# Finding the pressure that gives a target minimum direct gap for Al3SbAsP (P3m1)

Calculations with PBE+D2 in Quantum ESPRESSO were used to find the pressure at which the minimum direct gap of Al3SbAsP (P3m1) is 0.648 eV, within 0.010 eV. All calculations use structures relaxed previously with PBE. The setting can only take the values 0, 2, 4, 6 and 8 GPa.

A first run at 0 GPa yields 0.559 eV. Too low at the extreme setting means the remaining settings are all on one side. The next run uses 2 GPa and returns 0.647 eV. This meets the target within the tolerance. Total: two runs.